### Finding a target transverse speed of sound among crystals that contain tin

The target is a transverse speed of sound of 2.86 km/s, with a tolerance of 0.08 km/s. The candidates are 11 crystals that contain tin. The transverse speed of sound comes from SevenNet-0 calculations in SevenNet, one crystal at a time.

Below is the volume per atom for every candidate. These values were calculated earlier.

| candidate | structure | volume per atom (Å³) |
|---|---|---|
| CuSn2O3 | Cmm2 | 17.89 |
| CaSnO3 | R-3 | 13.86 |
| CaCdSn2O6 | R3 | 13.74 |
| HfSnO4 | Cmmm | 12.65 |
| Cu5Au5Sn2 | P2_1 | 16.44 |
| CaTa4Sn3O14 | R-3m | 13.86 |
| Hg2SnF6 | P-31m | 17.62 |
| Co2Cu2AgAuSn2 | Pmmm | 15.53 |
| Sc9InSn2B3 | P-3m1 | 20.43 |
| CeSnO4 | C2/c | 13.38 |
| PtSnSeS3 | Ima2 | 23.97 |

For crystals that contain tin, the transverse speed of sound mostly falls as the volume per atom rises. Earlier results show this. The choice of the next candidate follows it. Co2Cu2AgAuSn2 is calculated first. It gives 1.51 km/s. The value falls short. Moving to a smaller volume per atom, the next candidate is HfSnO4 (12.65 Å³). It gives 3.28 km/s. A linear estimate from the last two results gives a volume per atom of about 13.33 Å³. The closest remaining candidate is CeSnO4, at 13.38 Å³. The result is 3.01 km/s. The last two points, joined by a straight line, reach the target near a volume per atom of 13.79 Å³. CaCdSn2O6 is the nearest candidate left (13.74 Å³). It gives 2.82 km/s. This crystal is the one sought. The search ends.